Matching a target band gap in MgZnO2 (P3m1) by varying the thickness of a film with (11-20) faces

We want to find the thickness of a film with (11-20) faces at which MgZnO2 (P3m1) has a band gap of 2.267 eV, allowing a tolerance of 0.005 eV. The calculations use PBE in GPAW 26.7.0. The crystal structures used here had been relaxed beforehand with PBEsol. The available settings for this search are 4.9, 6.5, 8.2 and 9.8 Å, so the answer has to be taken from these alone.

At 9.8 Å, the starting point, the result is 2.129 eV.

The starting setting was at one end of the range, and the value it produced is too low. This leaves only settings on one side to try. We therefore continue with 6.5 Å, which yields 2.270 eV.

The result is close enough to the target of 2.267 eV, and the search stops after two runs.